The task: find the strain along [001] under uniaxial stress that gives GaInO3 (Cm) a band gap of 1.199 eV, within 0.006 eV. We use PBE in VASP 6.6.1. A relaxation with PBEsol precedes these calculations and supplies the structures. The available runs use -1.6, -0.8, 0, +0.8 and +1.6 %, and nothing lies in between.

Starting at −1.6 %, we find 1.314 eV. The search starts at the end of the available range, but the value there is too high. As a result, every remaining candidate lies on one side, and 0 % comes next. It yields 1.254 eV. A linear estimate gives about +1.47 %. Since +1.6 % is the nearest available setting, we run it and get 1.202 eV. The result falls within the tolerance, which completes the search.